The aim of this numerical experiment is to find, among 14 crystals of two elements, one whose shear modulus is 32.0 GPa within 3.0 GPa. The shear modulus is calculated with SevenNet-l3i5 in SevenNet, one candidate at a time.

The following table lists the volume per atom of each candidate, as known from earlier calculations.

\begin{tabular}{lr}
\hline
candidate & volume per atom (Å³) \\
\hline
Cd3Sb2 (Pn-3m) & 32.792 \\
GaN (zinc blende) & 11.762 \\
Pt2Si (antifluorite) & 15.776 \\
NiB (CsCl type) & 7.641 \\
SiGe3 (P-4m2) & 22.816 \\
NbPt8 (I4/mmm) & 15.938 \\
GaSb (zinc blende) & 29.317 \\
CoF2 (P4\_2/mnm) & 12.149 \\
Cu7Au (P-6m2) & 12.712 \\
NiO (R-3m) & 9.417 \\
HfC (rock salt) & 12.572 \\
Nb3Mo (Fm-3m) & 17.631 \\
CuBr (wurtzite) & 23.111 \\
Co7Cu (P4/mmm) & 11.015 \\
\hline
\end{tabular}

The choice of candidate follows a trend seen in earlier results for crystals of two elements: where the volume per atom is larger, the shear modulus is mostly lower.

The calculation for GaN, the first candidate, yields 89.3 GPa. The result is above the target, so we continue with SiGe3, a candidate with a larger volume per atom (22.816 Å³), and obtain 33.4 GPa. Since the value falls inside the tolerance, the search ends here with this crystal as the one sought.